Among 12 crystals of four elements, we seek an effective electron mass of 0.394 mₑ, within 0.020 mₑ. Each trial is one PBEsol calculation in VASP 6.6.1.

Start from band gap, known for each candidate from earlier calculations.

| candidate | band gap (eV) |
|---|---|
| ScAl2GaO6 (I-42m) | 2.184 |
| ScAlInN3 (P2_1) | 2.432 |
| YAl3InN5 (Imm2) | 1.399 |
| GaInBi2O6 (P-6m2) | 1.276 |
| La2ScAlO6 (P4/mbm) | 3.405 |
| SiGePb2O8 (P3) | 1.309 |
| CaMoPb2O6 (Fm-3m) | 1.726 |
| LiLaTa2O7 (I-4m2) | 2.206 |
| HfGe2SnO6 (I4/m) | 1.475 |
| ScGaIn4N6 (Cm) | 0.944 |
| HfSi2GeO8 (P-1) | 2.716 |
| Mg2GeSn2O8 (C2/m) | 1.705 |

Earlier results for crystals of four elements show band gap and effective electron mass mostly rising together: a larger band gap, a larger effective electron mass. The next candidate is chosen accordingly.

Calculating CaMoPb2O6 first yields an effective electron mass of 0.680 mₑ. To bring the value down, we choose a smaller band gap. ScGaIn4N6 has 0.944 eV and gives 0.148 mₑ. A straight line through the last two results puts the target at a band gap of about 1.306 eV. Of the crystals left, SiGePb2O8 comes nearest (1.309 eV), and it gives 0.516 mₑ. Linear estimate from the last two results: a band gap of about 1.188 eV. The closest remaining candidate is GaInBi2O6, at 1.276 eV. It gives 0.381 mₑ. The search ends here: this crystal is the one sought, after four runs.